Candidates are 11 crystals of two elements. Want density at 9.151 g/cm³, within 0.700 g/cm³. PBE in the unnamed plane-wave code, one at a time.

Mean atomic mass is already known for every candidate. Listed below.

\begin{tabular}{lr}
\hline
candidate & mean atomic mass (u) \\
\hline
SnO2 (F-43m) & 50 \\
Os4C (Pm-3m) & 155 \\
RbSi6 (Im-3m) & 36 \\
TaSi3 (Pm-3n) & 66 \\
In5Sb (F-43m) & 116 \\
Mg5Se (Cmmm) & 33 \\
Ga3Cl (P4/mmm) & 61 \\
Mg2S (P-3m1) & 27 \\
AuW (P4/mmm) & 190 \\
Mn3Sn (P6\_3/mmc) & 71 \\
Zn3H (Fm-3m) & 49 \\
\hline
\end{tabular}

Among crystals of two elements, earlier results link a higher mean atomic mass to a higher density in most cases. The choice follows this.

Began with RbSi6, which gives 2.677 g/cm³.

Too low a result points to a higher mean atomic mass, and Mn3Sn, at 71 u, is calculated next, yielding 8.762 g/cm³.

That matches the target of 9.151 g/cm³. This is the crystal we looked for.